**How the biaxial strain in the (001) plane sets the effective electron mass of ZrS2 (P2_1/c)**

For ZrS2 (P2_1/c), we look for the biaxial strain in the (001) plane that brings the effective electron mass to 0.68 mₑ, allowing a tolerance of 0.01 mₑ. Each run is a PBEsol calculation in VASP. For this question, results are available only for -2.4, -1.2, 0, +1.2 and +2.4 %.

A first run at 0 % gives a value of 0.55 mₑ.
The value is below the target. With only one run we cannot yet tell the direction, so we try −2.4 % next, which gives 0.46 mₑ.
If we draw a straight line through the last two results, it meets the target near +3.5 %. We therefore run at +2.4 %, the closest available setting, and obtain 0.68 mₑ.
This is within the tolerance, so the search ends here.